**Density across crystals that contain germanium: search for a target value**

Candidates come from a set of 10 crystals that contain germanium, and r2SCAN calculations in VASP give the density of each in turn until one reaches 6.967 g/cm³, within 0.200 g/cm³.

The following table gives the mean atomic mass of the candidates, known before the search.

| candidate | mean atomic mass (u) |
|---|---|
| Pd2SiGe (P2_1/c) | 78 |
| In2CdGeO6 (P-6m2) | 51 |
| Si4GeSn2C (Cm) | 54 |
| Ca2LiGe (F-43m) | 40 |
| TaGe (P6_3/mmc) | 127 |
| Si4GeSn2C5 (Pm) | 40 |
| SiGePb (Cm) | 103 |
| Si3GeC4 (P3m1) | 26 |
| Si5GeSnC5 (Pm) | 33 |
| GePb5C4 (Imm2) | 116 |

Earlier results for crystals that contain germanium show that those with a higher mean atomic mass mostly have a higher density. This guides the choice of the next candidate.

1. The first candidate is TaGe, with a density of 9.672 g/cm³.
2. Since the value is too high, the next choice is SiGePb, with a lower mean atomic mass of 103 u. The calculation returns 6.286 g/cm³.
3. A linear estimate from the last two results points to a mean atomic mass near 108 u. The closest remaining candidate is GePb5C4, at 116 u, and it yields 9.159 g/cm³.

Based on the completed runs and the rule that guides the search, the wanted crystal should show mean atomic mass between 103 u and 116 u. None of the untried candidates lies in that window, so the search closes here. The nearest value belongs to SiGePb, which gives 6.286 g/cm³.